Formation energy of crystals that contain magnesium: search for a target value

Which of 9 crystals that contain magnesium has a formation energy of -0.982 eV/atom, within 0.060 eV/atom? Candidates were calculated one at a time with SevenNet-0 in SevenNet 0.13.0. For each candidate the volume per atom was known from earlier calculations, as listed in the following table.

```
candidate    structure  volume per atom (Å³)
MgHfN2            P3m1                12.461
Mg6ZnSe7          R-3m                20.743
MgCdSeS           P3m1                26.451
MgPbSe2           R-3m                25.324
Mg5SnO6             Cm                13.436
MgCuNF            P3m1                13.738
MgMnS2             R3m                22.573
Mg4SiSnO8         C2/m                10.967
MgZn5Cd2Se8       P3m1                25.586
```

For crystals that contain magnesium, a larger volume per atom had mostly gone with a higher formation energy in earlier results, and this was used to decide which candidate to try.

MgZn5Cd2Se8 came first and gave a formation energy of -0.747 eV/atom. The result was too high. Next came MgMnS2, with a smaller volume per atom of 22.573 Å³, which gave -0.980 eV/atom. This was the crystal that was sought, and the search stopped after two runs.